I look for a minimum direct gap of 0.9 eV, within 0.1 eV, among 11 crystals that contain antimony. The calculations are done with LAK in VASP, one crystal at a time.

The table below lists the mean atomic mass of each candidate, which is already known.

| candidate | mean atomic mass (u) |
|---|---|
| Na3Sb (P6_3/mmc) | 48 |
| B2SbAs (P-4m2) | 55 |
| AlGaIn2Sb3As (Amm2) | 96 |
| SbO2 (C2/c) | 51 |
| ScNiSb (half-Heusler) | 75 |
| AlSb (zinc blende) | 74 |
| Sr3Si2Sb4 (C2/c) | 90 |
| Ga2SbP (P-4m2) | 73 |
| Li3SbS4 (I-43m) | 34 |
| AlIn4Sb5 (R3m) | 110 |
| Cs2AgSbCl6 (Fm-3m) | 71 |

Within crystals that contain antimony, earlier results point to a trend: the mean atomic mass and the minimum direct gap mostly move in opposite directions. I choose the next candidate with this in mind.

I start with SbO2, whose minimum direct gap comes out at 3.0 eV. Since the value lies above the target, I choose a crystal with a higher mean atomic mass. This is AlGaIn2Sb3As (96 u), which gives 0.2 eV. Drawing a straight line through the two latest points, I expect the target at a mean atomic mass of about 85 u. I take Sr3Si2Sb4, at 90 u, the nearest one left, and obtain 0.9 eV. With 0.9 eV, Sr3Si2Sb4 meets the target. I needed three runs to get there.